The question is which of 11 chlorine-doped crystals reaches a substitution energy of 3.95 eV, with a tolerance of 0.20 eV. Candidates are calculated individually with SevenNet-0 in SevenNet 0.13.0.

The following values of the distance to the site's neighbours come from earlier calculations on the candidates.

| candidate | crystal structure | defect | mean distance to neighbours (Å) |
|---|---|---|---|
| Li5CuSO2 | P4/mmm | Cl-doped, cell of 36 atoms | 2.789 |
| ScTaO4 | I-4m2 | Cl-doped, cell of 30 atoms | 2.528 |
| Mn6Ni16P7 | Fm-3m | Cl-doped, cell of 29 atoms | 2.313 |
| PbS | rock salt | Cl-doped, cell of 32 atoms | 3.163 |
| Cs2ZnBr4 | Pnma | Cl-doped, cell of 28 atoms | 2.277 |
| BaSrTa2O6 | P4/mmm | Cl-doped, cell of 40 atoms | 2.327 |
| Mg4Zn3O7 | C2/m | Cl-doped, cell of 42 atoms | 2.384 |
| ZrHf3O8 | Pmm2 | Cl-doped, cell of 24 atoms | 2.659 |
| Ta2O5 | Cmmm | Cl-doped, cell of 28 atoms | 2.490 |
| NbNO | P2_1/c | Cl-doped, cell of 24 atoms | 2.411 |
| SrSnO3 | Imma | Cl-doped, cell of 40 atoms | 2.485 |

The candidates are chlorine-doped crystals. For such chlorine-doped crystals, earlier results link a larger distance to the site's neighbours with a lower substitution energy in most cases. The choice relies on this link.

The first candidate is Cl-doped ScTaO4, with a substitution energy of 2.94 eV.

The value falls short of the target, so the search moves to a smaller distance to the site's neighbours. Cl-doped NbNO, at 2.411 Å, gives 3.35 eV.

Since the value is below the target, a crystal with a smaller distance to the site's neighbours is chosen next. This is Cl-doped Mn6Ni16P7 (2.313 Å), which gives 5.13 eV.

Joining the two most recent results by a straight line indicates a distance to the site's neighbours of about 2.378 Å. Among those left, Cl-doped Mg4Zn3O7 (2.384 Å) lies nearest and gives 4.05 eV.

With this result the target of 3.95 eV is met, and the search stops after four runs.